## The change in volume per atom across point defects in crystals that contain arsenic and the search for a target value

Which of 12 point defects in crystals that contain arsenic reaches a change in volume per atom of -0.79 % within 0.07 %? We answer this by calculating each candidate in turn with LDA in VASP.

The table below lists the distance to the site's neighbours of every candidate from earlier calculations.

| candidate | crystal structure | defect | mean distance to neighbours (Å) |
|---|---|---|---|
| Ga3As2N | P3m1 | Se-doped, cell of 24 atoms | 2.463 |
| Al2AsP | P3m1 | In-doped, cell of 36 atoms | 2.564 |
| Ga6As5P | P3m1 | Hg-doped, cell of 36 atoms | 2.532 |
| Ta2Nb2AsP3 | C2 | Ti-doped, cell of 32 atoms | 2.506 |
| Al4AsP3 | Pm | Se-doped, cell of 32 atoms | 2.524 |
| Ga2AsP | R3m | S-doped, cell of 32 atoms | 2.430 |
| In3As2N | P3m1 | 12.5% Ge | 2.548 |
| Al2Ga2InAs5 | R3m | 25% Si | 2.408 |
| AlGa3Sb2As2 | P3m1 | Si-doped, cell of 32 atoms | 2.372 |
| Ga5As4P | I-4 | Si-doped, cell of 30 atoms | 2.383 |
| AlB3As2P2 | R3m | Ge-doped, cell of 32 atoms | 2.056 |
| AlGaSbAs | P3m1 | Te-doped, −2% biaxial strain in the (0001) plane, cell of 36 atoms | 2.650 |

The choice follows a trend in earlier results for point defects in crystals that contain arsenic: a larger distance to the site's neighbours usually comes with a larger change in volume per atom.

Our first calculation, on Se-doped Ga3As2N, returns 0.80 %. Too high. The next candidate, Ge-doped AlB3As2P2, has a smaller distance to the site's neighbours (2.056 Å) and yields -0.79 %. The search therefore ends with this crystal after two runs.